At what thickness of a film with (100) faces does the minimum direct gap of V2O5 (Pmmn) come to 4.717 eV, within 0.050 eV? I answered this with HISS calculations in the unnamed code. All structures had first been relaxed with r2SCAN, and these relaxed structures were then used for the calculations. Because the available runs cover just 3.5, 5.3, 7.1 and 8.8 Å, the question can only be answered to the resolution of these settings.

The first run, at 8.8 Å, gives 3.859 eV.

The first run used the setting at one end of the available range, and the value it gave was too low. This meant that only the settings on one side of it were left to try, so the next run used 5.3 Å, which gave 4.744 eV. As this falls within the tolerance, no further runs were needed.